# Looking for a target formation energy among crystals that contain aluminium

Here's the question. We have 12 crystals that contain aluminium. Which one has a formation energy of -1.4112 eV/atom, within 0.0500 eV/atom? We calculate the formation energy with PET-MAD-S 1.6 in UPET, one candidate at a time.

For each candidate we already know the mean atomic mass. Here it is:

```
candidate           mean atomic mass (u)
AlPt7 (Fm-3m)                        174
Al4Ga3As6P (Cm)                       57
ScAl4InN6 (Cm)                        29
AlGa2InSb4 (P3m1)                     96
Al5BN6 (P3m1)                         19
Al6GaAs6P (Cm)                        51
Al5Cu (P2/m)                          33
Al2AsP (R3m)                          40
Al3Ga2InAs3P3 (Cm)                    54
Al2GaIn2N5 (Cm)                       42
Sc2Nb2Al3 (P6/mmm)                    51
AlGaB2N4 (P1)                         22
```

Earlier results on crystals that contain aluminium tell us something. Mean atomic masses and formation energies mostly rise together there. A higher mean atomic mass points to a higher formation energy. That guides the search.

Start with Al4Ga3As6P. It comes out at -0.5511 eV/atom.

That's above the target. We go for a lower mean atomic mass: Al5BN6, with 19 u. Result: -1.4238 eV/atom.

That is within the tolerance of the target. So we have found it, after two runs.